Using rev-vdW-DF2 in Quantum ESPRESSO, I searched for the biaxial strain in the (0001) plane that brings the density of WMo3Se8 (P-6m2) to 7.387 g/cm³, within 0.009 g/cm³. The settings are limited to 0, +0.5, +1 and +1.5 %, so any run has to use one of them.

The search began at +1.5 %, with a result of 7.259 g/cm³. At this point the result was too low. It is known that stretching a crystal usually lowers its density, and that told me which side to search on. The next setting was +1 %, with a result of 7.313 g/cm³.

Drawing a straight line through the last two results, I expected the target near +0.31 %. The closest setting I could use was +0.5 %, which gave 7.369 g/cm³. That moved toward the target without reaching it. I continued to 0 % and got 7.415 g/cm³. No setting met the tolerance. The target of 7.387 g/cm³ lies between the results for 0 % and +0.5 %, which are neighbouring settings, but neither result is close enough. The closer of the two is +0.5 %, at 7.369 g/cm³. A straight line between the two results reaches the target at about +0.30 %.